**Finding the biaxial strain in the (11-20) plane that gives ZrFe6Ge6 (P6/mmm) a chosen strain normal to the plane**

This section searches for the biaxial strain in the (11-20) plane that brings the strain normal to the plane of ZrFe6Ge6 (P6/mmm) to -0.6 %, to within 0.1 %, using r2SCAN calculations in VASP. The choice is limited to -2.4, -1.2, +1.2 and +2.4 %, since these are the only settings at which runs can be made.

Starting at -1.2 %, the calculation gives 0.6 %. It is known that a crystal that is stretched in a plane usually gets thinner across it. As the value obtained so far is too high, the search moves to +2.4 %, and the result there is -1.1 %. Following a straight line through the last two runs, the target lies near +1.3 %. The next run uses +1.2 %, the nearest setting, and gives -0.5 %. The target, -0.6 %, is reached within the tolerance, so the search ends.